## Searching crystals of space group I-4m2 for a chosen minimum optical phonon frequency

Candidate by candidate, PET-OMat-S calculations in UPET test 9 crystals of space group I-4m2 for a minimum optical phonon frequency within 1.00 cm⁻¹ of 83.52 cm⁻¹. From earlier calculations, the bulk modulus of each candidate is known. The values are as follows.

| candidate | bulk modulus (GPa) |
|---|---|
| TaCoNiSi2 | 199.39 |
| Hg5Se3S2 | 42.84 |
| AlGa2SbP2 | 64.19 |
| Al3BiSb2 | 44.51 |
| Zn2CdSe2S | 54.41 |
| Al2InAs2N | 80.25 |
| Al5In2N7 | 167.56 |
| Zn4CdO5 | 119.66 |
| Si5Ge2C3 | 126.51 |

In earlier results for crystals of space group I-4m2, candidates whose bulk modulus is higher mostly have a minimum optical phonon frequency that is higher. This guides which one the search tries. TaCoNiSi2 goes first, with a minimum optical phonon frequency of 128.85 cm⁻¹. To bring the value down, we try Zn4CdO5, with a bulk modulus of 119.66 GPa, which is lower. It returns 59.15 cm⁻¹. Too low. We turn to Al5In2N7, whose bulk modulus is higher at 167.56 GPa, and obtain 84.04 cm⁻¹. With that, the search finds its crystal and ends.